In this protocol the share of As replaced by N is varied until the Debye temperature of Al2Ga3InAs6 (P31m), calculated with PBEsol in the unnamed code, matches 503.3 K within 10.0 K. Only the settings 33.3, 66.7, 83.3 and 100 % are admissible in the runs, which means that the search proceeds over these values alone.

We begin at 83.3 %, where the calculation yields 538.4 K.

The result lies above the target. One run alone does not reveal the direction in which to move, so we try 66.7 % next and obtain 472.3 K. The search ends without a setting that satisfies the tolerance. Settings 66.7 % and 83.3 % are neighbours and their results enclose the target of 503.3 K, yet both miss it by more than allowed. Interpolating linearly between them places the target near 74 %, while the closest actual result, 472.3 K, belongs to 66.7 %.